## Setting the biaxial strain in the (0001) plane for a given strain normal to the plane of SiSnC2 (P3m1)

Sought is the biaxial strain in the (0001) plane at which SiSnC2 (P3m1) has a strain normal to the plane of 1.295 % (within 0.100 %). Calculations with MACE-MPA-0 in MACE are used for this. The runs are restricted to -2.4, -1.2, +1.2 and +2.4 %.

At +1.2 %, a value of −0.629 % is found in the first run. It is known that a crystal that is stretched in a plane usually gets thinner across it. With the current value too low, the search was therefore moved to −2.4 %, which gave 1.229 %. The result lies close enough to the target, and no further runs are needed. In total, two runs were made.